Search among films with (110) faces for a target ionisation energy

Which of 8 films with (110) faces has an ionisation energy of 5.8 eV, within 0.1 eV? We calculate the ionisation energy for one candidate at a time, with AM05 in SIESTA 5.4.2. Relaxation of the structures was done earlier, with PBE. The band gap of each candidate is known from earlier calculations:

```
candidate     crystal structure              film  band gap (eV)
MgO(110)            zinc blende             9.8 Å            2.9
GaAgSe2(110)              I-42d             6.4 Å            1.6
GeSn(110)           zinc blende  11.0 Å, H-capped            0.3
GePb(110)           zinc blende             4.6 Å            0.4
ZnSe(110)           zinc blende            12.2 Å            1.9
SiO2(110)                   I-4            18.8 Å            3.9
InCuSe2(110)              I-42d             6.2 Å            0.9
Ge(110)                 diamond  10.2 Å, H-capped            0.7
```

Earlier results for films with (110) faces show that those with a larger band gap mostly have a higher ionisation energy. This guides the choice. GeSn(110) comes first and gives 4.3 eV. Too low. We move to a larger band gap and take ZnSe(110) (1.9 eV), which gives 5.8 eV. With the target, 5.8 eV, met, this is the crystal sought. The search ends after two runs.